At which biaxial strain in the (0001) plane does the maximum zone-centre phonon frequency without LO shift of InN (wurtzite) come to 559 cm⁻¹? We accept results within 1 cm⁻¹. The calculations use r2SCAN in VASP. Only the following settings are possible for the runs: 0, +0.75, +1.5 and +2.25 %.

The first result, at +2.25 %, is 552 cm⁻¹.

The search started at one end of the range, and the result was too low. That leaves only the settings on one side. I chose +1.5 % for the next run. The result was 559 cm⁻¹. That is close enough to the target of 559 cm⁻¹. The search stops here.